Searching among crystals that contain aluminium for a wanted mean nearest-neighbour distance

Here we search 16 crystals that contain aluminium for one with a mean nearest-neighbour distance of 2.3962 Å, with a tolerance of 0.0400 Å. Each step is a SevenNet-0 calculation in SevenNet 0.13.0 for a single candidate. Here is the mean atomic mass of each candidate, known before the search begins.

| candidate | mean atomic mass (u) |
|---|---|
| Al2Ga3As5 (R3m) | 63.77 |
| AlIn2Sb2P (Cm) | 88.52 |
| Al2Se3 (R3) | 58.18 |
| AlIn4Sb2P3 (Cm) | 82.27 |
| YTiAl2O6 (P-3m1) | 28.67 |
| Al2InAs2P (I-4m2) | 58.27 |
| RbKAl2Ge2O8 (P3) | 32.27 |
| Ti6AlSn (P-6m2) | 54.11 |
| AlF3 (R-3c) | 20.99 |
| AlNi (C2/m) | 42.84 |
| NbAlO4 (Pbcn) | 30.65 |
| Al2Ga3InN6 (Cm) | 38.50 |
| NbAlFe2 (Heusler) | 57.89 |
| AlBSbN (Cm) | 43.39 |
| Hf3NbAl12 (Im-3m) | 59.51 |
| AlInO3 (Cc) | 37.96 |

For crystals that contain aluminium, earlier results suggest that a higher mean atomic mass usually goes with a larger mean nearest-neighbour distance. This helps us decide which candidate to try.

Our first calculation is for Al2Ga3InN6, with a result of 1.9414 Å. Since the value falls short, we look for a higher mean atomic mass. Al2Ga3As5 has 63.77 u, and its result is 2.4818 Å. If the mean atomic mass and the result were linked by a straight line, the target would sit at about 59.77 u. We choose Hf3NbAl12, whose mean atomic mass of 59.51 u is closest, and get 2.8624 Å. The rule of thumb did not hold for Hf3NbAl12, whose result moved away from the target. Other things besides the mean atomic mass play a role, so the search goes on. To bring the value down toward the target, we try AlNi, with a lower mean atomic mass of 42.84 u. The result is 2.4036 Å. We are now close enough to the target of 2.3962 Å, and this crystal is the one we wanted.